# A target Debye temperature among crystals of space group P4/mmm

Which of these 14 crystals of space group P4/mmm reaches a Debye temperature of 772.33 K, within 20.00 K? We find out by running PET-MAD-S 1.6 in UPET on one candidate after another. Here are the candidates with their known mean atomic mass:

```json
[
  {"candidate": "AgPd", "mean atomic mass (u)": 107},
  {"candidate": "HfTaC2", "mean atomic mass (u)": 96},
  {"candidate": "Pt5SnPb", "mean atomic mass (u)": 186},
  {"candidate": "HgPbTe2", "mean atomic mass (u)": 166},
  {"candidate": "YAlN2", "mean atomic mass (u)": 36},
  {"candidate": "CuAgCl2", "mean atomic mass (u)": 61},
  {"candidate": "CaMgS2", "mean atomic mass (u)": 32},
  {"candidate": "ZrAg", "mean atomic mass (u)": 100},
  {"candidate": "NaAgCl2", "mean atomic mass (u)": 50},
  {"candidate": "Ta3Nb", "mean atomic mass (u)": 159},
  {"candidate": "NbIrRu2", "mean atomic mass (u)": 122},
  {"candidate": "ZrSiN2", "mean atomic mass (u)": 37},
  {"candidate": "ZrTiN2", "mean atomic mass (u)": 42},
  {"candidate": "Hg3PtTeSe3", "mean atomic mass (u)": 145}
]
```

The choice is guided by earlier results for crystals of space group P4/mmm, in which those with a higher mean atomic mass mostly have a lower Debye temperature.

First up is NbIrRu2, with a Debye temperature of 414.62 K. Below the target, so we choose YAlN2, whose mean atomic mass of 36 u is lower, and obtain 759.03 K. That is within the tolerance, so the search is over.